This part searches for a value of the biaxial strain in the (111) plane that brings the mean nearest-neighbour distance of LaTe (rock salt) to 3.180 Å. Results within 0.001 Å count as a match. The method is PBEsol, and the program is VASP. Results can be computed for -4.5, -3, -1.5 and 0 %, but not for any other setting.

I started at -1.5 %. This gives 3.189 Å.

So far the result is too high. Since stretching a crystal usually moves its atoms apart, the next setting should be -4.5 %. The run with -4.5 % gives 3.180 Å.

This is within the tolerance. The search is complete.